## Which of the crystals that contain arsenic has the wanted longitudinal speed of sound?

Which of these 10 crystals that contain arsenic has a longitudinal speed of sound of 4.01 km/s, within 0.09 km/s? To answer that, the candidates were calculated one at a time with PET-OMAD-S in UPET.

Earlier calculations give the mean nearest-neighbour distance for every candidate, listed here:

```
candidate    structure  mean nearest-neighbour distance (Å)
InAs         NiAs type                                2.848
Al2AsN            P3m1                                2.053
AlIn4As3P2          Cm                                2.512
Al4SbAs2P        I-42m                                2.434
Ga2InBAs4           Pm                                2.293
Mg6Sb3As            Cm                                2.780
Al3As2P           P3m1                                2.411
Ga3InAsN3           Cm                                1.998
Ga3InAsN3         P3m1                                2.036
Al4In4Sb7As       Fmm2                                2.656
```

A helpful pattern from earlier work on crystals that contain arsenic is that those with a larger mean nearest-neighbour distance mostly have a lower longitudinal speed of sound. We can use that to decide which candidate to try.

1. The search begins with Ga3InAsN3 (P3m1). Its longitudinal speed of sound is 5.43 km/s.
2. This is more than the target, which points toward a larger mean nearest-neighbour distance. AlIn4As3P2, with 2.512 Å, gives 4.46 km/s.
3. From a linear estimate based on the last two results, a mean nearest-neighbour distance of about 2.733 Å is needed. Among the remaining crystals Mg6Sb3As, at 2.780 Å, is nearest to that. It gives 4.06 km/s.

This is close enough to the target of 4.01 km/s, so the search ends here, after three runs.